## Electron affinity of CsI (CsCl type) as a function of thickness of a film with (110) faces

The aim is to find the thickness of a film with (110) faces for which CsI (CsCl type) has an electron affinity of 1.40 eV, with a tolerance of 0.01 eV. Each run is a calculation with PBE in GPAW. Before these calculations, all structures had been relaxed with PBEsol. Results can be looked up for the settings 9.6, 12.7, 15.9 and 19.1 Å, but not for any intermediate setting.

Starting at 19.1 Å, we obtain 1.38 eV. With the first run at the edge of the range and its value too low, there is just one direction left. We continue with 15.9 Å and obtain 1.40 eV. This is within the tolerance, so the search stops here.